The question now is which of 10 crystals of space group C2/m has a band gap of 0.73 eV, to within 0.10 eV. I calculate the band gap with WC in Quantum ESPRESSO, one candidate at a time. The crystal structures had been relaxed beforehand with a different method, r2SCAN.

What I have to start with is the mean atomic mass of each candidate, listed below.

| candidate | mean atomic mass (u) |
|---|---|
| Mg2Si2GeO8 | 23.49 |
| HgSn2C3N6 | 46.51 |
| C | 12.01 |
| V2ZnO6 | 29.25 |
| ZrTa3C4 | 85.26 |
| MnSbS2Br | 64.14 |
| Cu3Ag | 74.63 |
| ZrTiN2 | 41.78 |
| Mg2TaN3 | 45.26 |
| HfMoN2O2 | 55.74 |

Earlier results for crystals of space group C2/m show that those with a higher mean atomic mass mostly have a smaller band gap. I use this to guide my choice.

My first choice is V2ZnO6, with a result of 2.19 eV.

Too high, then. I move to HgSn2C3N6, whose mean atomic mass is higher at 46.51 u, and get 1.44 eV.

From a linear estimate based on the last two results, the target should lie near a mean atomic mass of 62.85 u. The closest remaining candidate is MnSbS2Br (64.14 u). It gives 0.57 eV.

Drawing a straight line through the two latest points, I expect the target at a mean atomic mass of about 60.90 u. I take HfMoN2O2, at 55.74 u, the nearest one left, and obtain 0.71 eV.

This is close enough to the target of 0.73 eV, so I stop here with this crystal after four runs.